**Candidate search by effective electron mass across crystals of three elements**

Target: an effective electron mass of 1.70 mₑ, within 0.03 mₑ, among 12 crystals of three elements. Each candidate is calculated in turn with LDA in Quantum ESPRESSO.

The table below lists the band gap of each candidate, taken from earlier calculations.

\begin{tabular}{lrr}
\hline
candidate & structure & band gap (eV) \\
\hline
ZrSiSe4 & I4\_1/amd & 0.706 \\
AlInO3 & R3c & 2.628 \\
Li2GeN2 & I4/mmm & 1.097 \\
Zn4TeSe3 & P-43m & 0.970 \\
Ca4P2O & I4/mmm & 1.018 \\
Zn4SeS3 & P3m1 & 1.589 \\
Al4AsP3 & R3m & 1.169 \\
ScTaO4 & P2/c & 4.123 \\
HfSi5N8 & I-4 & 3.436 \\
Zn5TeS4 & I-4m2 & 1.023 \\
HfGeO4 & Pc & 3.860 \\
KMgSb & P4/nmm & 1.277 \\
\hline
\end{tabular}

For crystals of three elements, earlier results link a larger band gap to a larger effective electron mass in most cases. The choice of candidates follows that trend.

A first calculation for Ca4P2O returns 0.26 mₑ.

With the result too low, the search moves to ScTaO4, whose band gap is 4.123 eV, a larger value. It yields 1.71 mₑ.

That matches the target of 1.70 mₑ, and the search ends after two runs.